This search goes through 14 crystals of space group Im-3m to find one with a mean nearest-neighbour distance of 2.22 Å within 0.03 Å. Candidates are calculated one by one using PBE in VASP. Each candidate comes with a known mean atomic mass, listed below.

| candidate | mean atomic mass (u) |
|---|---|
| Au7W | 195.3 |
| Rb3NaMg4F12 | 30.2 |
| Mn3Zn4Cu | 61.2 |
| Y3ScCu4 | 70.7 |
| RbNa3Mg4F12 | 24.0 |
| Ba3SrHf4O12 | 70.3 |
| CoRu7 | 95.8 |
| Ba4Sn3PbO12 | 65.2 |
| MnAl4 | 32.6 |
| Li4MgHg3 | 81.7 |
| Mn3Ni5 | 57.3 |
| Al4RhIr3 | 98.4 |
| NbIn7 | 112.1 |
| Ti12Al3InN4 | 41.3 |

We can use a trend from earlier results here. For crystals of space group Im-3m, those with a higher mean atomic mass mostly also have a larger mean nearest-neighbour distance.

The search begins with Al4RhIr3. Its mean nearest-neighbour distance is 2.61 Å. To bring the result down, we choose Ti12Al3InN4, whose mean atomic mass of 41.3 u is lower. Its result is 2.24 Å. With this result, the crystal we were after has been found.